Target: density of ReTeS (R3m) equal to 9.47 g/cm³, tolerance 0.01 g/cm³. Variable: biaxial strain in the (0001) plane. Method: PBE+D3(BJ). Program: VASP. Runs are available only at the following settings: -1, 0, +1 and +2 %.

Run 1, at 0 %: 9.65 g/cm³. The current result is too high. It is known that stretching a crystal usually lowers its density. Accordingly, +2 % is chosen next. Result: 9.47 g/cm³. The search is terminated: the tolerance is satisfied after two runs.